### SiO2 (P4_12_12): finding the strain along [110] under uniaxial stress that gives the wanted band gap

I want to know at which strain along [110] under uniaxial stress the band gap of SiO2 (P4_12_12) reaches 7.382 eV, within 0.004 eV. I answer this with HSE06@PBE calculations in GPAW. The geometries come from an earlier relaxation with PBEsol. The available runs cover -1, 0, +1 and +2 % and nothing in between.

At 0 % the result is 7.409 eV. Since the result is too high and one point gives no direction, I add a run at +1 %. It gives 7.380 eV.

This lies close enough to the target of 7.382 eV, and I stopped after two runs. An interpolation between the runs puts exactly 7.382 eV at about +0.93 %.